Cs2BrCl (P4/mmm): the biaxial strain in the (001) plane required for a given minimum direct gap

For Cs2BrCl (P4/mmm), the biaxial strain in the (001) plane was sought at which the minimum direct gap equals 6.960 eV, within 0.007 eV. The answer was obtained from G0W0@LDA calculations in ABINIT. The crystal structures had been relaxed with PBEsol before these calculations were made. Runs can only be carried out at the following settings: 0, +1.2, +2.4 and +3.6 %.

A value of 7.002 eV was obtained from the first run, at 0 %.

Since the first run already used an extreme setting and its value came out too high, the search could only continue in one direction. The next run was made at +1.2 %, which gave 6.963 eV. This agrees with the target of 6.960 eV within the tolerance. In total, two runs were made.